### Crystals that contain arsenic: looking for a chosen mean nearest-neighbour distance

Among 13 crystals that contain arsenic, we want one whose mean nearest-neighbour distance comes to 2.5536 Å, within 0.0300 Å. Calculations run one candidate at a time with PET-MAD-S 1.6 in UPET. The table below lists the mean atomic mass of each candidate, which is already known.

```
candidate	structure	mean atomic mass (u)
Rb2SnAs2	Ibam	87.90
ScAlAs2	P-4m2	55.45
Al3AsP2	C222_1	36.30
Al6In2As5N3	Pm	50.51
Ga5AsP2N2	R3m	51.35
Al3In4As7	C2	76.05
Ga3InSb2As2	Fmm2	89.67
Na4Ag2SbAs	Amm2	63.05
GaIn3Sb3As	Amm2	106.80
NiPdAs	P-62m	80.01
B2AsN	R3m	27.64
Ga2InAs2P	P3m1	72.51
TaAsO	P2_1/c	90.62
```

For crystals that contain arsenic, earlier calculations suggest that the mean atomic mass and the mean nearest-neighbour distance tend to rise together: a higher mean atomic mass mostly means a larger mean nearest-neighbour distance. That guides which candidate to try.

We start with NiPdAs, which gives a mean nearest-neighbour distance of 2.4177 Å. Too low a value calls for a higher mean atomic mass. The candidate Ga3InSb2As2, with 89.67 u, is calculated next and gives 2.5513 Å. So this is the one, and no further candidates need checking.